To find a crystal with a net spin moment per atom of 0.95 μB, within 0.04 μB, among 8 crystals that contain iron, the candidates are calculated successively with AM05 in Quantum ESPRESSO. Prior to these calculations, all structures were relaxed with PBEsol. Earlier calculations provide the density of states near the Fermi level for every candidate, as given in the following table.

```json
[
  {"candidate": "FeNiPd2", "structure": "P2/m", "DOS within 0.2 eV of the Fermi level (states/eV per atom)": 0.977},
  {"candidate": "FeCo2Ni", "structure": "P2/m", "DOS within 0.2 eV of the Fermi level (states/eV per atom)": 0.862},
  {"candidate": "FePd2Pt", "structure": "Pmmm", "DOS within 0.2 eV of the Fermi level (states/eV per atom)": 0.968},
  {"candidate": "FeCoB2", "structure": "Amm2", "DOS within 0.2 eV of the Fermi level (states/eV per atom)": 0.700},
  {"candidate": "LaFeO3", "structure": "cubic perovskite", "DOS within 0.2 eV of the Fermi level (states/eV per atom)": 0.477},
  {"candidate": "FeRuBi2O6", "structure": "R3", "DOS within 0.2 eV of the Fermi level (states/eV per atom)": 0.579},
  {"candidate": "Fe4Te3Se", "structure": "P-6m2", "DOS within 0.2 eV of the Fermi level (states/eV per atom)": 0.972},
  {"candidate": "FeP", "structure": "Pnma", "DOS within 0.2 eV of the Fermi level (states/eV per atom)": 0.329}
]
```

Earlier results for crystals that contain iron show that those with a higher density of states near the Fermi level mostly have a larger net spin moment per atom, and this guides the choice of candidates.

The search begins with FeCoB2, whose net spin moment per atom is calculated to be 0.18 μB. Since the value falls short of the target, the next candidate should have a higher density of states near the Fermi level. The choice falls on FeNiPd2 (0.977 states/eV per atom), which gives 1.10 μB. The last two results, joined by a straight line, point to a density of states near the Fermi level of about 0.932 states/eV per atom. This is best matched among the remaining candidates by FePd2Pt (0.968 states/eV per atom), for which the value is 0.98 μB. This crystal thus satisfies the criterion, and the search ends here.